### A crystal with a given effective electron mass among crystals that contain indium

The aim is to find, among 11 crystals that contain indium, one with an effective electron mass of 0.445 mₑ ± 0.010 mₑ. Candidates are calculated one by one with optB88-vdW in CP2K. For each candidate, the band gap from earlier calculations is shown in the table.

| candidate | structure | band gap (eV) |
|---|---|---|
| Sc2AlInN4 | P3m1 | 1.910 |
| Al5GaInAs6P | Cm | 1.079 |
| Al3In2As3P2 | R3m | 0.636 |
| LiInSe2 | P-4m2 | 1.050 |
| KInBrCl | Amm2 | 1.674 |
| Cs2NaInCl6 | Fm-3m | 2.865 |
| GaInS2 | P-3m1 | 0.632 |
| AlInAsP | P3m1 | 0.492 |
| AlInB2N4 | P3m1 | 0.646 |
| Al3InAs2P2 | P3m1 | 0.865 |
| Li2GaInS4 | I-4 | 2.326 |

The choice is guided by earlier results for crystals that contain indium. In these, the effective electron mass is mostly larger where the band gap is larger.

First candidate: Al3InAs2P2. Result: 0.129 mₑ. To bring the value up, a crystal with a larger band gap is chosen. This is Cs2NaInCl6 (2.865 eV), which gives 0.441 mₑ. This crystal is the one that was looked for.